The goal is a band gap of 1.4 eV, within 0.1 eV, among 10 crystals of three elements. The candidates are calculated one by one with G0W0@PBE in VASP. The geometries were taken from an earlier relaxation with PBE. Below, each candidate is shown with its mean atomic mass, known beforehand.

| candidate | structure | mean atomic mass (u) |
|---|---|---|
| CsSnBr3 | cubic perovskite | 98.3 |
| YTaO4 | Cmmm | 55.6 |
| CaZrO3 | P4mm | 35.9 |
| LiGaO2 | P4/mmm | 27.2 |
| B4PN3 | P-43m | 14.5 |
| Mg3ZnO4 | C2/m | 25.3 |
| SiSnC2 | P-4m2 | 42.7 |
| KScO2 | R-3m | 29.0 |
| Al3SbAs2 | I-4m2 | 58.8 |
| TaAgO3 | cubic perovskite | 67.4 |

Since earlier results for crystals of three elements show that those with a higher mean atomic mass mostly have a smaller band gap, we let the mean atomic mass guide which candidate comes next.

The search begins with LiGaO2, at 2.3 eV. The target lies below this value. The next crystal should have a higher mean atomic mass, and SiSnC2, at 42.7 u, is chosen. Its result is 1.7 eV. A linear estimate based on the last two results points to a mean atomic mass of about 50.5 u. Among the candidates still open, YTaO4 (55.6 u) is nearest, giving 4.1 eV. Contrary to the rule of thumb, YTaO4 takes us further from the target, which shows that the mean atomic mass alone does not decide the outcome. We carry on from here. Because the result is too high, we choose CsSnBr3 next, whose mean atomic mass of 98.3 u is higher. Its value is 1.4 eV. This crystal meets the tolerance, and the search closes after four runs.